Which of 14 crystals that contain hydrogen has a density of 6.9 g/cm³, within 0.3 g/cm³? We answer this by calculating candidates one by one with PBEsol in the unnamed code.

We already know the mean atomic mass of every candidate, as the table below shows.

<table>
<tr><th>candidate</th><th>structure</th><th>mean atomic mass (u)</th></tr>
<tr><td>NaH3SeO5</td><td>Cc</td><td>18.5</td></tr>
<tr><td>Cu2PdH2</td><td>I4/mmm</td><td>47.1</td></tr>
<tr><td>La2HSe2F</td><td>P-6m2</td><td>76.0</td></tr>
<tr><td>LiH2N</td><td>Fddd</td><td>5.7</td></tr>
<tr><td>TaNbH2O6</td><td>R-3</td><td>37.2</td></tr>
<tr><td>SrCa2Ga3Ge3H3</td><td>R3</td><td>49.8</td></tr>
<tr><td>La2YH6F3</td><td>R-3m</td><td>35.8</td></tr>
<tr><td>MgH2</td><td>Imma</td><td>8.8</td></tr>
<tr><td>ZnH4SeN2</td><td>P2_1</td><td>22.0</td></tr>
<tr><td>MgH2SeO5</td><td>C2/c</td><td>20.6</td></tr>
<tr><td>HgPb2H6</td><td>I4/mmm</td><td>69.0</td></tr>
<tr><td>CdSnPbH2</td><td>P3m1</td><td>88.1</td></tr>
<tr><td>YHO2</td><td>Pmn2_1</td><td>30.5</td></tr>
<tr><td>Li2PtH6</td><td>Fm-3m</td><td>23.9</td></tr>
</table>

Since earlier results for crystals that contain hydrogen show that a higher mean atomic mass mostly goes with a higher density, this trend serves as a guide in the search.

We begin with Cu2PdH2, which gives 9.1 g/cm³.

Since the result is too high, we move to Li2PtH6, whose mean atomic mass of 23.9 u is lower. Its result is 5.0 g/cm³.

From a linear estimate based on the last two candidates, a mean atomic mass of about 34.7 u should meet the target. The nearest remaining crystal is La2YH6F3, with 35.8 u, and its result is 3.7 g/cm³.

The result for La2YH6F3 moved away from the target, against the rule of thumb, so the mean atomic mass is evidently not all that matters. Being below the target, this points to a higher mean atomic mass, so we try TaNbH2O6 at 37.2 u. It yields 7.0 g/cm³.

The result agrees with 6.9 g/cm³ within the tolerance, so this is the crystal that was sought.